Selection of a crystal from crystals that contain antimony by its effective hole mass

Sought: a crystal among 8 crystals that contain antimony whose effective hole mass is 0.73 mₑ, within 0.03 mₑ. The effective hole mass is obtained with PBE+D3 in VASP 6.6.1, for one candidate at a time. Relaxation of the crystal structures had been carried out with PBE+D3(BJ) in advance. Listed below, for each candidate, is the band gap as obtained in earlier calculations.

| candidate | band gap (eV) |
|---|---|
| Sb3AsO6 (P2_1) | 2.909 |
| Sb3As5O12 (P1) | 3.227 |
| BiSb3S4Br4 (Pm) | 1.591 |
| MgSbSe3 (R-3) | 0.864 |
| InSb3S6 (R3m) | 0.431 |
| BiSbS2Br2 (Pmn2_1) | 1.695 |
| Sb4Te3S3 (Cm) | 0.517 |
| Bi3SbS4Br4 (Pm) | 1.745 |

For crystals that contain antimony, earlier results indicate that the band gap and the effective hole mass mostly rise together. Candidates were therefore chosen on this basis.

1. First, Sb3As5O12 is calculated, giving an effective hole mass of 2.86 mₑ.
2. The last value lies above the target. Moving to a smaller band gap, InSb3S6 (0.431 eV) is calculated, and 0.73 mₑ is obtained.

The target of 0.73 mₑ is matched within the tolerance by this crystal, and the search was closed after two runs.